## Which of the films that contain scandium has the ionisation energy we want?

The search here runs through 13 films that contain scandium, looking for an ionisation energy of 5.53 eV within 0.10 eV. Each candidate is calculated in turn with HSE06, using VASP 6.6.1. The atoms sit where a prior relaxation with PBE placed them. Each candidate's band gap has been calculated before, and the values are listed below.

| candidate | crystal structure | film | band gap (eV) |
|---|---|---|---|
| Sc4Al3Ga2N9(10-10) | – | 8 Å, Ga at the surface | 0.91 |
| Sc2GaN3(10-10) | P-3m1 | 10.9 Å | 1.96 |
| ScAl2N3(0001) | P-3m1 | 12.7 Å | 3.56 |
| La2YSc2InN6(010) | – | 7 Å, La at the surface | 1.08 |
| Ba2ScTaS6(11-20) | R-3 | 10.6 Å | 1.66 |
| LaYSc2In2N6(110) | – | 10 Å, La at the surface | 1.28 |
| ScInS3(010) | Cm | 7.6 Å | 2.53 |
| ScSnSe2I(100) | I-4m2 | 9.0 Å | 2.08 |
| Sc4AlInN6(010) | Cmmm | 20.2 Å | 1.51 |
| ScAuSn(110) | half-Heusler | 9.2 Å | 0.18 |
| Lu2YSc3In3N9(010) | – | 7 Å, Lu at the surface | 2.26 |
| ScCuS2(11-20) | P3m1 | 9.4 Å | 2.15 |
| Sc2Se3(010) | Pnma | 7.6 Å | 2.50 |

Among films that contain scandium, a larger band gap has mostly gone together with a higher ionisation energy in earlier results, and that pattern guides the search. To begin, LaYSc2In2N6(110) is calculated. Its ionisation energy is 3.43 eV. Below the target, then. Next in line is ScInS3(010), chosen for its larger band gap of 2.53 eV, and it gives 7.05 eV. By a linear estimate from the last two results, the target lies near a band gap of 2.01 eV. The closest remaining candidate is Sc2GaN3(10-10), at 1.96 eV, which yields 4.90 eV. The last two points suggest, along a straight line, a band gap near 2.13 eV. Among those left, ScCuS2(11-20) is closest at 2.15 eV, and its result is 5.58 eV. That matches the target of 5.53 eV, so this crystal is the one sought.